We look for the crystal among 11 films with (110) faces that contain selenium whose ionisation energy is 4.134 eV, within 0.050 eV, and calculate the ionisation energy of one candidate at a time with PBE in the unnamed plane-wave code.

The table below collects the mean nearest-neighbour distance of every candidate, taken from earlier calculations.

```
candidate        crystal structure    film  mean nearest-neighbour distance (Å)
Sn4PbTe4Se(110)               I4mm   6.4 Å                                2.925
MgSe(110)                rock salt   9.7 Å                                2.657
HfPtSe2S2(110)                Imm2   5.3 Å                                2.423
InCuSe2(110)                 I-42d   4.1 Å                                2.456
Pb2SeS(110)                   P4mm  15.3 Å                                2.852
Sb4Te3Se3(110)                C2/m   3.5 Å                                2.728
Pb7SeS6(110)                  C2/m   8.3 Å                                2.735
NaLuSeS(110)                I4_1md  11.9 Å                                2.671
Pb6Te2SeS3(110)               P2/m   3.8 Å                                2.767
HgSe(110)              zinc blende  11.1 Å                                2.657
Rb2Se(110)            antifluorite  17.2 Å                                3.452
```

Earlier results indicate that, within films with (110) faces that contain selenium, the ionisation energy is mostly lower where the mean nearest-neighbour distance is larger. This trend guides the selection.

A calculation for HfPtSe2S2(110), the first candidate, yields 5.540 eV. The value lies above the target, and Sn4PbTe4Se(110), with a larger mean nearest-neighbour distance of 2.925 Å, comes next. The calculation yields 4.123 eV. This meets the target of 4.134 eV, so this crystal is the one sought.